## Selecting from crystals that contain aluminium by Young's modulus

Among 9 crystals that contain aluminium, the aim is to find a crystal with a Young's modulus of 202.2 GPa, within 6.0 GPa. Each candidate is calculated in turn, using SevenNet-l3i5 in SevenNet 0.13.0.

The following table gives the mean nearest-neighbour distance of the candidates, taken from calculations made earlier.

```
candidate           mean nearest-neighbour distance (Å)
Y6AlGaN8 (C2/m)                                   2.344
AlGa2P2N (Imm2)                                   2.170
AlNi7 (I4/mmm)                                    2.475
MgAlGaO4 (Imma)                                   1.957
BaZrAl2O6 (P4/mmm)                                2.018
Al2GaInSb2As2 (Cc)                                2.576
TiAlBi2O6 (R3)                                    2.020
MgZnAl4Se8 (F-43m)                                2.539
CdAl2O4 (Imma)                                    1.903
```

For crystals that contain aluminium, a larger mean nearest-neighbour distance has mostly been found together with a lower Young's modulus in earlier results. The search uses this to decide which candidate to calculate next.

Starting the search, AlNi7 is calculated first and gives 195.7 GPa.

This is too low, so the next candidate should have a smaller mean nearest-neighbour distance. The choice is Y6AlGaN8, whose mean nearest-neighbour distance is 2.344 Å, and it gives 193.7 GPa.

Here the rule of thumb fails: Y6AlGaN8 moves the result away from the target, showing that the mean nearest-neighbour distance alone does not determine it. The workflow continues with another candidate. With the last result too low, AlGa2P2N is chosen next for its smaller mean nearest-neighbour distance of 2.170 Å. Its calculation gives 102.1 GPa.

The result for AlGa2P2N moved away from the target, against the rule of thumb, which shows that mean nearest-neighbour distance is not all that matters. The search continues. Since the result lies below the target, a crystal with a smaller mean nearest-neighbour distance is taken next: CdAl2O4, at 1.903 Å, which gives 200.2 GPa.

This crystal satisfies the target within the tolerance, which ends the search after four runs.